## Selection of crystals that contain carbon by band gap

vdW-DF-cx calculations in VASP are used to find, among 8 crystals that contain carbon, one with a band gap of 1.179 eV. A result within 0.100 eV counts as a match. Candidates are calculated one by one. The geometries used here come from an earlier relaxation with rVV10.

The table below gives the known mean atomic mass of every candidate.

| candidate | structure | mean atomic mass (u) |
|---|---|---|
| TeH4CN2 | P2_12_12 | 21.46 |
| H4SeCN2 | P2_12_12 | 15.38 |
| H4CN2O | P2_12_12 | 7.51 |
| Pb2Te5SeC | P3m1 | 127.04 |
| Ge2Te5SeC | P3m1 | 97.14 |
| Te4H6C13 | P-1 | 29.24 |
| H6Se4C13 | P-1 | 20.79 |
| H4CSN2 | P2_12_12 | 9.51 |

Among crystals that contain carbon, those with a higher mean atomic mass mostly have a smaller band gap. The search uses this as a guide. Starting with Pb2Te5SeC gives 0.000 eV. Below the target. The search turns to Ge2Te5SeC, whose mean atomic mass is 97.14 u, a lower value. Its result is 0.000 eV. This is too low. A crystal with a lower mean atomic mass is next: Te4H6C13, with 29.24 u. It gives 1.219 eV. That is close enough to 1.179 eV. This crystal is the one looked for.